At which pressure does LaInPd2 (P6_3/mmc) reach a lattice parameter c of 9.129 Å, within 0.010 Å? We answer this with PBEsol calculations in VASP. The available settings are 0, 2, 4 and 8 GPa, and runs are limited to these.

At 0 GPa, the first result is 9.210 Å. It is known that pressure usually shortens the lattice parameters. As the current value is too high, the search moves to 4 GPa and obtains 9.048 Å. The linear estimate from the last two runs is about 2.0 GPa. At 2 GPa, the nearest setting available, the result is 9.124 Å. That is close enough to the target of 9.129 Å, and the search stops here.